The task is to find the pressure at which ZnTe (zinc blende) has a band gap of 2.355 eV, to within 0.020 eV. I use HSE06@PBE in GPAW 26.7.0 for the runs. Before these calculations, I relaxed the crystal structures with PBEsol. The available settings are 0, 1.5, 3 and 4.5 GPa. I cannot run the calculation at any other value.

I start at 4.5 GPa, which gives 2.633 eV.

Because the first run, at the end of the range, gave a value that was too high, I could only move in one direction. I chose 1.5 GPa and obtained 2.358 eV. The value is within the tolerance, which completes the search in two runs.